The aim is the biaxial strain in the (0001) plane at which Sm (hcp) has a density of 7.38 g/cm³, within 0.01 g/cm³. Runs with PET-OMat-S in UPET are used to find it. The available settings are limited to -1.5, -1, -0.5 and 0 %.

Starting at -0.5 % gives a value of 7.33 g/cm³.

So far the value was too low. The next setting, -1 %, lies on the side indicated by the fact that stretching a crystal usually lowers its density. Its result was 7.38 g/cm³.

This lies within the tolerance of the target, so the search ends.